Question: at which share of Ag replaced by Na does the formation energy of KAg3Se2 (C2/m) reach -0.4137 eV/atom, within 0.0300 eV/atom? We answer it with calculations using SevenNet-0 in SevenNet 0.13.0. The available settings are 0, 33.3, 50, 83.3 and 100 %. There are no runs at any other setting.

The first calculation, at 83.3 %, yields -0.9609 eV/atom. Too low, and one run alone gives no direction. At 100 % the result is -1.0249 eV/atom.

Moving that way made it worse, so 33.3 % next, on the other side. Result: -0.6478 eV/atom. That moved toward the target without reaching it. The next run, further on at 0 %, gives -0.4303 eV/atom. This lies within the tolerance of the target, and the search is done.